**Target mean nearest-neighbour distance search across crystals of four elements**

Goal: find which of 11 crystals of four elements has a mean nearest-neighbour distance of 2.64 Å, within 0.03 Å. We calculate the mean nearest-neighbour distance one candidate at a time with PBE in VASP 6.6.1. The table below gives the mean atomic mass, known in advance, for each candidate.

```
candidate	mean atomic mass (u)
Hf2TiWSi8 (C222)	68
YTlSeO (Pmm2)	97
AuSn2SbS5 (P3m1)	80
CdPb6Te5Se2 (R3m)	154
ZrHfVRe3 (P6_3mc)	147
NbCrCN (R3m)	43
Al2InAsP2 (Cm)	51
TiGe3As4O2 (P1)	60
Mn4AlGaC4 (C2/m)	36
TaSi3Ge2C2 (P3m1)	54
YAlCo3Si (P6/mmm)	53
```

The choice follows a trend from earlier results: in crystals of four elements, the mean atomic mass and mean nearest-neighbour distance mostly rise together, so a higher mean atomic mass points to a larger mean nearest-neighbour distance.

The calculation for TiGe3As4O2, our first pick, gives 2.09 Å. Too low. We pick ZrHfVRe3 with a higher mean atomic mass of 147 u and obtain 2.76 Å. Since the value is too high, we try AuSn2SbS5, which has a lower mean atomic mass (80 u). Result: 2.65 Å. That matches 2.64 Å, and the search ends with this crystal after three runs.